We search 12 crystals that contain silicon for one with a maximum zone-centre phonon frequency without LO shift of 1173.4 cm⁻¹. A deviation of up to 30.0 cm⁻¹ is accepted. Each candidate is calculated in turn with PBEsol in VASP 6.6.1. The following table lists the mean nearest-neighbour distance of the candidates. Each value is taken from earlier calculations.

```
candidate              mean nearest-neighbour distance (Å)
SnSiO4 (P2_12_12)                                   1.8294
Ru3Si2 (P-3m1)                                      2.4188
CdSiO3 (R32)                                        1.8955
Zn2SiO4 (Pbam)                                      1.8549
TaIrSi (half-Heusler)                               2.5539
Ti2PtSi2 (P4/mbm)                                   2.4405
VFeSi (half-Heusler)                                2.3340
NbSi2 (I4/mmm)                                      2.6690
Si5CN8 (F-43m)                                      1.7239
HfSi4C5 (I-4)                                       1.9153
SiO2 (P2_12_12_1)                                   1.6199
SrPd2Si2 (I4/mmm)                                   2.6235
```

Within crystals that contain silicon, crystals with a larger mean nearest-neighbour distance mostly show a lower maximum zone-centre phonon frequency without LO shift. This comes from earlier results. It guides which candidate we try.

The search begins with Ti2PtSi2, which gives 491.9 cm⁻¹. The value is too low. We therefore choose a crystal with a smaller mean nearest-neighbour distance. That crystal is SiO2, with 1.6199 Å. It gives 1184.4 cm⁻¹. The value meets the target of 1173.4 cm⁻¹. The search ends with this crystal.